The task is to find, among 15 crystals of space group R3m, a crystal with a maximum zone-centre phonon frequency without LO shift of 426.4 cm⁻¹, within 20.0 cm⁻¹. Each candidate is calculated in turn with MACE-MPA-0 in MACE.

Here are the candidates together with their known mean atomic mass.

| candidate | mean atomic mass (u) |
|---|---|
| Zn4HgSe2S3 | 71.6 |
| Mg3Cd2Te2Se3 | 79.0 |
| Al6GaAs6P | 50.9 |
| LaLuBiAs | 149.4 |
| AlGa4N5 | 37.6 |
| In5P4N | 71.2 |
| Si4Ge4PbC | 62.2 |
| Mn2TeSe | 79.1 |
| Al3In2As3P2 | 59.7 |
| TiAlWC | 67.7 |
| ZrNbSiC | 56.1 |
| GaInAsN | 68.4 |
| CsAlBr2Cl2 | 65.1 |
| RuBiO3 | 71.6 |
| Ge9Pb | 86.1 |

Earlier results give us a hint for crystals of space group R3m. Those whose mean atomic mass is higher mostly have a maximum zone-centre phonon frequency without LO shift that is lower, so we pick candidates with that in mind.

The first candidate is Mg3Cd2Te2Se3, with a maximum zone-centre phonon frequency without LO shift of 291.1 cm⁻¹.

With the result below the target, the next choice is Al3In2As3P2, which has a lower mean atomic mass of 59.7 u. Its result is 420.6 cm⁻¹.

This is close enough, so the search ends with this crystal after two runs.